The question addressed here is what biaxial strain in the (100) plane gives Si3Ge3N8 (Pm) a band gap of 3.29 eV, allowing a deviation of 0.03 eV. It is answered by calculations with PBE+D3(BJ) in CP2K. Before these calculations, all structures were relaxed with PBE. Only the following settings can be computed: -2.4, -1.2, 0, +1.2 and +2.4 %.

Starting at +2.4 %, the calculation returns 2.70 eV.

With the first run at the outermost setting and its value too low, only settings on the opposite side are left to consider. The next run, at 0 %, gives 3.08 eV.

A straight line through the last two runs reaches the target at about -1.3 %. The nearest available setting, -1.2 %, gives 3.21 eV.

From a linear estimate based on the last two runs, about -1.9 % is expected to give the target. The calculation is therefore run at -2.4 % and returns 3.30 eV.

The result is within the tolerance, so no further runs are needed. The search required four runs in total.

The runs described above are listed below in the order in which they were carried out.

```
strain (%),band gap (eV)
2.4,2.70
0,3.08
-1.2,3.21
-2.4,3.30
```